InSb (zinc blende): the share of In replaced by Ga at which a target Poisson's ratio is reached

It is to be determined at which share of In replaced by Ga a Poisson's ratio of 0.31 ± 0.01 is obtained for InSb (zinc blende). PET-OMat-S calculations are run in UPET 0.3.1 for this. No settings other than 0, 25, 50, 75 and 100 % are accessible for the runs.

At 50 %, a value of 0.27 is found in the first run.

The value is too low. Since the direction is not yet known, 0 % is tried next, and 0.31 is obtained.

The result lies close enough to the target, and no further runs are needed. In total, two runs were made.